We look for the pressure at which Y3Pd4 (R-3) has a density of 8.04 g/cm³. A deviation of up to 0.01 g/cm³ is accepted. Each run is an r2SCAN calculation with VASP 6.6.1. Runs can be done at 0, 1, 2 and 4 GPa and nowhere else. Any answer has to come from one of these settings.

Run 1 is at 0 GPa and gives 7.96 g/cm³.

The search stands at a value that is too low. It is known that pressure raises the density. Following that, the next setting is 1 GPa. It gives 8.04 g/cm³.

That is within the tolerance of the target. The search ends here.